This section searches 13 crystals of space group P2 for one with a formation energy of −2.370 eV/atom within 0.100 eV/atom. Each candidate's formation energy is calculated in turn with PBE, using CP2K 2026.2.

Each candidate's mean atomic mass is known beforehand and is given in the table below.

```
candidate   mean atomic mass (u)
Sc2TaNbO8                   41.0
MgCdW2O8                    52.7
MgZnW2O8                    48.8
ZrTaWSi6                    69.4
Ti2Al5Pt                    53.2
HfVMoSi6                    54.9
GeSn                        95.7
ZrTiGe2O8                   34.4
MgHgW2O8                    60.0
ZrSiSnO6                    37.1
TiSiO4                      23.3
ZrTaVSi6                    54.6
ZrTaSi2Ge2                  78.9
```

Previous results show a tendency, within crystals of space group P2, for a higher mean atomic mass to go with a higher formation energy. This informs the order in which candidates are examined.

The first candidate is HfVMoSi6, whose formation energy comes out at −0.460 eV/atom. Since the result is above the target, TiSiO4 is chosen next for its lower mean atomic mass of 23.3 u. Its result is −2.848 eV/atom. A straight line through the two most recent results gives an estimated mean atomic mass of 29.6 u for the target. ZrTiGe2O8, whose mean atomic mass of 34.4 u is the nearest available, gives −2.313 eV/atom. This meets the target of −2.370 eV/atom to within tolerance, and the search among the crystals ends.